The task is to find, among 14 crystals that contain titanium, a crystal with a formation energy of -2.32 eV/atom, give or take 0.10 eV/atom. We compute the candidates one by one with r2SCAN in VASP.

Here is the mean nearest-neighbour distance of each candidate, taken from earlier calculations.

| candidate | mean nearest-neighbour distance (Å) |
|---|---|
| HfTi6N7 (I4/mmm) | 2.10 |
| TiNbRuN3 (P3m1) | 2.09 |
| Ti3Nb2MoN6 (P4/mmm) | 2.12 |
| TiRuO3 (R3c) | 1.96 |
| HfTiNb2Si4 (Pmmm) | 2.61 |
| ZrTi2GeO8 (Cm) | 1.92 |
| TiNb2SiC4 (P3m1) | 2.00 |
| TiTaCu2 (P-6m2) | 2.75 |
| TiAl (R-3m) | 2.86 |
| TiMnAlPt (F-43m) | 2.61 |
| SrCaHfTiO6 (F-43m) | 2.13 |
| TiIrSi4 (Amm2) | 2.50 |
| HfTi2WO8 (Pm) | 1.97 |
| TiCoF6 (Fm-3m) | 1.89 |

We use a trend from earlier results for crystals that contain titanium: where the mean nearest-neighbour distance is larger, the formation energy is mostly higher.

1. For TiIrSi4, the first candidate, the formation energy is -0.24 eV/atom.
2. Since the result is too high, the next candidate has a smaller mean nearest-neighbour distance: TiRuO3, at 1.96 Å, giving -2.27 eV/atom.

This crystal fits, and the search is done after two runs.